Which strain along [111] under uniaxial stress yields the wanted band gap for K2SiF6 (Fm-3m)

At what strain along [111] under uniaxial stress does K2SiF6 (Fm-3m) have a band gap of 8.626 eV, within 0.006 eV? r2SCAN runs in the unnamed plane-wave code are used to find out. The available settings are -1.5, 0, +1.5 and +3 %, and nothing in between can be run.

Run one: +3 %, giving 8.511 eV.

Already at an end of the range, the first run gave a value that is too low. That leaves settings on one side only. Next is +1.5 %, which gives 8.560 eV.

By a linear estimate, the target lies near −0.5 %. The next run uses the nearest setting, 0 %, and returns 8.602 eV.

A straight line through the last two runs reaches the target near −0.9 %. The nearest available setting is −1.5 %, which gives 8.627 eV.

That meets the target: −1.5 %, with 8.627 eV, after four runs.